Using HISS in the unnamed plane-wave code, we searched among 9 crystals of space group P4_2/mnm for one whose minimum direct gap is 5.95 eV, allowing a deviation of 0.20 eV, and calculated the candidates one by one. Structural relaxation had already been carried out with r2SCAN before these values were calculated.

For each candidate we already had the mean atomic mass, as shown in the following table.

\begin{tabular}{lr}
\hline
candidate & mean atomic mass (u) \\
\hline
MgS & 28.2 \\
AlP & 29.0 \\
Ga3Ru & 77.6 \\
MgTe & 76.0 \\
MgO & 20.2 \\
BeO & 12.5 \\
Ga3Os & 99.8 \\
Ga3Fe & 66.3 \\
MgSe & 51.6 \\
\hline
\end{tabular}

The selection was guided by the trend seen earlier for crystals of space group P4_2/mnm, in which a higher mean atomic mass mostly comes with a smaller minimum direct gap. We began with AlP and obtained a minimum direct gap of 2.92 eV. With the value below the target, we moved to MgO, whose mean atomic mass of 20.2 u is lower, and found 6.08 eV. The calculation for MgO gave 6.08 eV, which satisfies the target of 5.95 eV. In total the search took two runs.